One candidate at a time, B3LYP runs in VASP look for a crystal among 10 crystals that contain aluminium with a band gap of 0.6 eV, within 0.1 eV. Before these calculations, the crystal structures had been relaxed with PBEsol. Each candidate's mean atomic mass is known beforehand and listed below.

| candidate | mean atomic mass (u) |
|---|---|
| AlAs (Pa-3) | 51.0 |
| AlGaCu2O4 (P-3m1) | 36.0 |
| AlGaIn2Sb4 (R3m) | 101.7 |
| Sc2AlGaN4 (P3m1) | 30.3 |
| ScAl3In2N6 (P31m) | 36.6 |
| Al4AsP3 (Amm2) | 34.5 |
| AlIn2As3 (Imm2) | 80.2 |
| Al3InP4 (R3m) | 40.0 |
| Al3Ga2InAs6 (Cm) | 65.4 |
| AlIn3P4 (P3m1) | 61.9 |

For crystals that contain aluminium, earlier results suggest that the band gap is mostly smaller where the mean atomic mass is higher, so the choice follows the mean atomic mass.

ScAl3In2N6 comes first. Its band gap is 3.8 eV. This is too high. The next candidate should have a higher mean atomic mass. AlIn2As3, at 80.2 u, gives 1.5 eV. From the last two results, a straight line points to a mean atomic mass near 97.3 u. AlGaIn2Sb4 is nearest among those left, with 101.7 u, and gives 0.6 eV. With this result the search has found its crystal, after three runs.